This study addressed the strain along [010] under uniaxial stress required for a mean nearest-neighbour distance of 1.8127 Å in TaNb2VO10 (Pm), within 0.0006 Å. The mean nearest-neighbour distance was calculated with PET-MAD-S 1.6 using UPET. Only the settings -2, -1, 0, +1 and +2 % were available for the calculations.

The starting point was 0 %, with a result of 1.8171 Å. The value obtained so far was too high. Since stretching a crystal usually moves its atoms apart, the search moved to −1 %, which gave 1.8140 Å. The last step went in the right direction but not far enough, so the next run was made further on, at −2 %. It gave 1.8110 Å. No setting satisfied the tolerance. The target of 1.8127 Å fell between the results for −2 % and −1 %, which are neighbours among the available settings. −1 % gave the nearest value, 1.8140 Å. A straight-line interpolation between the two results reached the target at about −1.4 %.